The volume per atom of Ba2RuPbO6 (P4/mmm) as a function of strain along [100] under uniaxial stress

At which strain along [100] under uniaxial stress does the volume per atom of Ba2RuPbO6 (P4/mmm) reach 14.656 Å³, within 0.010 Å³? We answered this with calculations using PBEsol in VASP 6.6.1. The available runs are restricted to 0, +1.2, +2.4 and +3.6 %, and intermediate settings were not computed.

At +3.6 %, the starting point, the result is 14.924 Å³. Given that stretching a crystal usually gives it more volume, a value that is too high points toward +2.4 %, and the run there gave 14.831 Å³. A linear estimate from the last two runs points to about +0.1 %. We used 0 %, as near to this as possible, and found 14.650 Å³. The result falls within the tolerance, so no further runs are needed. In total the search took three runs.